# Which of the crystals that contain hafnium has the wanted density?

The task is to pick from 10 crystals that contain hafnium the one whose density comes within 0.2 g/cm³ of 6.7 g/cm³. Calculations with LDA in the unnamed code are run for one candidate at a time. The mean atomic mass is already known for every candidate and is listed in the table below.

```json
[
  {"candidate": "HfSnO4", "structure": "Cmmm", "mean atomic mass (u)": 60.20},
  {"candidate": "BaHfTi2O7", "structure": "Imma", "mean atomic mass (u)": 47.60},
  {"candidate": "Ba2HfTiO6", "structure": "Fm-3m", "mean atomic mass (u)": 59.70},
  {"candidate": "HfVO4", "structure": "P-4m2", "mean atomic mass (u)": 48.90},
  {"candidate": "Ca2HfSnO6", "structure": "C2/m", "mean atomic mass (u)": 47.34},
  {"candidate": "MgHfAl2O6", "structure": "R32", "mean atomic mass (u)": 35.28},
  {"candidate": "SrHfO3", "structure": "P4/mbm", "mean atomic mass (u)": 62.82},
  {"candidate": "ZrHfAs3Se", "structure": "P4mm", "mean atomic mass (u)": 95.58},
  {"candidate": "HfO2", "structure": "P4_2/nmc", "mean atomic mass (u)": 70.16},
  {"candidate": "Hf2MoN3", "structure": "Immm", "mean atomic mass (u)": 82.49}
]
```

To guide the choice, we use what earlier results for crystals that contain hafnium show, namely that a higher mean atomic mass usually comes with a higher density.

For HfO2, our first candidate, the result is 11.0 g/cm³.

The value lies above the target, so the next candidate should have a lower mean atomic mass. We take MgHfAl2O6, with 35.28 u, and obtain 6.4 g/cm³.

That falls short, so we pick a candidate with a higher mean atomic mass, namely Ca2HfSnO6 (47.34 u), which yields 6.4 g/cm³.

This is too low, so we turn to a crystal with a higher mean atomic mass: BaHfTi2O7, whose mean atomic mass is 47.60 u. It gives 6.7 g/cm³.

We have therefore found the crystal we were looking for, after four runs in total.